**Finding the biaxial strain in the (001) plane that gives Ta2NbN3 (Imm2) the wanted density**

For Ta2NbN3 (Imm2), the density should come to 11.879 g/cm³, within 0.020 g/cm³, and the task is to find the biaxial strain in the (001) plane that does this. Calculations are made with MACE-MPA-0 in MACE. Runs are possible only at the following settings: -1.2, 0, +1.2 and +2.4 %.

First run: at 0 %, the value is 12.110 g/cm³.
So far the result is too high. It is known that stretching a crystal usually lowers its density. That points to +2.4 % as the next setting, and it gives 11.868 g/cm³.
This meets the target of 11.879 g/cm³ within the tolerance, which ends the search.